Which of 12 point defects in crystals that contain aluminium has a substitution energy of 0.762 eV, within 0.070 eV? We calculate the substitution energy with PET-OMAD-S in UPET 0.3.1, one candidate at a time.

For each candidate, the change in volume per atom is already known from earlier calculations. The values are collected in the following table.

\begin{tabular}{lrrr}
\hline
candidate & crystal structure & defect & change in volume (\%) \\
\hline
TaNbAl12Mo2 & Pmmm & V-doped, cell of 32 atoms & -0.32 \\
Al2GaAs2P & Cm & Se-doped, cell of 36 atoms & 0.66 \\
Al5GaAs6 & Pmm2 & Sn-doped, cell of 24 atoms & 2.46 \\
Ti3NbAl2C2 & P3m1 & B-doped, cell of 32 atoms & 0.96 \\
Ba3Al3Ga2 & P6\_3/mmc & Li-doped, cell of 32 atoms & 0.78 \\
Ti3Al8Mo & Imm2 & Cd-doped, cell of 24 atoms & 1.29 \\
LiZrAlPd & F-43m & Na-doped, cell of 32 atoms & 1.20 \\
Al2Cu & P-3m1 & Sn-doped, +2\% biaxial strain in the (0001) plane, cell of 27 atoms & 0.66 \\
Ga3AlAs4 & I222 & Zn-doped, +0.5\% biaxial strain in the (100) plane, cell of 32 atoms & -0.17 \\
AlInAsP & Pmm2 & Te-doped, cell of 32 atoms & 2.15 \\
Sc2Al2InN5 & R3m & Ge-doped, cell of 40 atoms & -1.21 \\
Al2In & CdI2 type & Ge-doped, cell of 27 atoms & 0.63 \\
\hline
\end{tabular}

Earlier results show that, for point defects in crystals that contain aluminium, the substitution energy is mostly higher where the change in volume per atom is larger. This is the rule we use to pick candidates.

1. We begin with B-doped Ti3NbAl2C2, which gives 1.602 eV.
2. That is too high, so next we take a crystal with a smaller change in volume per atom: Zn-doped Ga3AlAs4, whose change in volume per atom is -0.17 %. It gives 0.753 eV.

That makes this crystal the one we wanted, and the search is done.